### Search among crystals of space group Pm for a wanted effective electron mass

The task was to find which of 11 crystals of space group Pm had an effective electron mass of 0.44 mₑ, within 0.02 mₑ. The effective electron mass was calculated with PBEsol in the unnamed plane-wave code for one candidate at a time.

The table below gives the minimum direct gap for each candidate, taken from calculations made earlier.

| candidate | minimum direct gap (eV) |
|---|---|
| LaLuY2O6 | 4.0 |
| Li4MgZnSiGeO8 | 3.8 |
| Si3Ge3N8 | 3.3 |
| HfSiSn2O8 | 1.9 |
| Y4AlGaIn4N10 | 1.6 |
| MgScGaSnN4 | 1.2 |
| Al2GaInN4 | 1.6 |
| Si4GeSnN8 | 2.9 |
| AlIn3N4 | 0.4 |
| AlGaInB5N8 | 2.5 |
| Ge2SiN4 | 2.8 |

For crystals of space group Pm, earlier results had shown that the minimum direct gap and the effective electron mass mostly rose together, with a larger minimum direct gap giving a larger effective electron mass. We relied on this when choosing.

The first candidate was Ge2SiN4, whose effective electron mass came out at 0.33 mₑ.

The value fell short of the target, so the search turned to a crystal with a larger minimum direct gap, Si3Ge3N8 at 3.3 eV. The result was 0.38 mₑ.

The result was below the target, and we moved to a larger minimum direct gap with Li4MgZnSiGeO8 (3.8 eV), which gave 0.44 mₑ.

With this result close enough to 0.44 mₑ, the search among the crystals was complete.